Among 11 crystals of space group P3m1, one with a maximum zone-centre phonon frequency without LO shift of 203 cm⁻¹ within 20 cm⁻¹ is searched for. Each candidate is calculated in turn with SevenNet-l3i5 using SevenNet. The volume per atom of each candidate is known from earlier calculations and is listed below.

| candidate | volume per atom (Å³) |
|---|---|
| Ti3V3Al2C4 | 11.89 |
| Nb3VCN3 | 10.69 |
| TiTa2Nb5C4 | 14.13 |
| AlCo2Ag2P | 14.68 |
| Ti3Ta3Al2C4 | 13.14 |
| GaB2SbP2 | 16.41 |
| ZrCdSeC | 23.81 |
| Ti3Nb3Al2C4 | 13.23 |
| CuSbTeSe | 27.09 |
| Zn2Hg2SeS3 | 24.37 |
| InCuAu2 | 18.05 |

Earlier results for crystals of space group P3m1 show that those with a larger volume per atom mostly have a lower maximum zone-centre phonon frequency without LO shift. This is used to guide the choice of candidates.

A maximum zone-centre phonon frequency without LO shift of 303 cm⁻¹ is obtained for Zn2Hg2SeS3, the first candidate. This is too high, so a crystal with a larger volume per atom is taken next: CuSbTeSe, with 27.09 Å³. It gives 215 cm⁻¹. The search among the crystals ends here, since this one fulfils the condition.